## Finding the biaxial strain in the (0001) plane that gives Si3Ge (P3m1) the wanted volume per atom

Goal: find the biaxial strain in the (0001) plane at which Si3Ge (P3m1) has a volume per atom of 19.80 Å³, give or take 0.07 Å³. Method: r2SCAN in VASP. The settings we could run are -3, -2, -1 and 0 %. Nothing in between was computed.

Starting point 0 %, result 20.68 Å³. The value so far is too high. Since stretching a crystal usually gives it more volume, the next run goes to -2 %, which gives 19.99 Å³. A straight line through the last two runs reaches the target at about -2.6 %. The nearest available setting is -3 %, which gives 19.65 Å³. Between -3 % and -2 % there is no other setting, and the target of 19.80 Å³ sits between their results. Neither is within the tolerance. The nearer one is -3 %, giving 19.65 Å³. Drawing a straight line between the two gives about -2.6 % for the target.